We calculate the elastic constant C33 of 12 crystals of space group I4/mmm that contain lead one after another, with MACE-MPA-0 in MACE 0.3.16, until one lands within 4 GPa of 62 GPa.

From earlier calculations, the candidates have the following mean nearest-neighbour distances:

\begin{tabular}{lr}
\hline
candidate & mean nearest-neighbour distance (Å) \\
\hline
Sn4PbSe5 & 3.01 \\
Li2Ta2PbO7 & 2.06 \\
Y2InPb5 & 3.42 \\
GaPb2 & 3.22 \\
Pb5Se4S & 3.06 \\
Pb3Te2S & 3.09 \\
Mg3Pb2As2O2 & 2.49 \\
SnPb4Se5 & 3.07 \\
TaNbAl2Pb4O12 & 2.12 \\
Li2PbSb2O7 & 2.07 \\
SrMnPb2 & 3.11 \\
ZnPb2S3 & 2.48 \\
\hline
\end{tabular}

The choice follows a trend seen in earlier results for crystals of space group I4/mmm that contain lead. Those with a larger mean nearest-neighbour distance mostly have a lower elastic constant C33.

We start with Li2PbSb2O7. Its elastic constant C33 comes out as 117 GPa. Since the value is too high, we choose Mg3Pb2As2O2, whose mean nearest-neighbour distance is larger at 2.49 Å. Its result is 71 GPa. The result exceeds the target. We move to a larger mean nearest-neighbour distance and pick Sn4PbSe5 (3.01 Å), which gives 107 GPa. Against the rule of thumb, Sn4PbSe5 lands further from the target. The mean nearest-neighbour distance is clearly not the only factor. Since the value is too high, we choose Y2InPb5, whose mean nearest-neighbour distance is larger at 3.42 Å. Its result is 60 GPa. This is the crystal sought. The search takes four runs in all.